This memo sets out a search for the biaxial strain in the (010) plane giving Ti2Nb3Mo3 (Pmm2) a density of 8.141 g/cm³ within 0.010 g/cm³, using PBE calculations in VASP. Calculations can only be run at the following settings: -1.2, 0, +1.2 and +2.4 %.

The initial run was made at -1.2 % and gave 8.299 g/cm³. Because stretching a crystal usually lowers its density, a value that is too high points towards 0 %. That setting is run next and yields 8.216 g/cm³.

Drawing a straight line through the two most recent results puts the target near +1.1 %. At +1.2 %, the closest available setting, the result is 8.139 g/cm³. The value falls within tolerance, which concludes the search after three runs.